Among 9 crystals that contain silicon, we look for one that reaches a minimum direct gap of 1.043 eV, within 0.100 eV, calculating each candidate with WC in Quantum ESPRESSO. The crystal structures come from an earlier relaxation with PBE.

The following table shows the mean atomic mass, known in advance for every candidate.

| candidate | structure | mean atomic mass (u) |
|---|---|---|
| SnSiO4 | P2_1 | 35 |
| MgSiAs2 | Pna2_1 | 51 |
| Si3GeO8 | Cmmm | 24 |
| HfSi2SnO8 | C2 | 40 |
| SnSiO4 | P2 | 35 |
| ZrSi3O8 | C222 | 25 |
| SiGeSn2O8 | Cmm2 | 39 |
| SiO2 | P6_222 | 20 |
| ZrSi4GeN8 | R3m | 28 |

To choose among the candidates, the search uses what earlier results show for crystals that contain silicon, namely that a higher mean atomic mass mostly comes with a smaller minimum direct gap.

For Si3GeO8, the first candidate, the calculated minimum direct gap is 3.479 eV. The result lies above the target. We therefore turn to SiGeSn2O8, whose mean atomic mass of 39 u is higher, and obtain 1.057 eV. The crystal thus fulfils the condition, and the search ends after two runs.